# A worked example: the minimum direct gap of GeO2 (rutile) as a function of the pressure

Suppose we need the minimum direct gap of GeO2 (rutile) to be 2.09 eV, to within 0.02 eV. At which pressure does that happen? Calculations with LDA in GPAW can tell us. For this question, the allowed settings are 0, 2.5, 5, 7.5 and 10 GPa. A run at any other setting is not possible.

As a first run, we take 10 GPa. This gives 2.19 eV.

Because we started at an extreme setting and the result was too high, there is only one direction left to go. Next comes 5 GPa, which gives 1.97 eV.

A straight line through the last two runs reaches the target at about 7.7 GPa. The nearest available setting is 7.5 GPa, which gives 2.08 eV.

That is within the tolerance of the target, so the search is finished.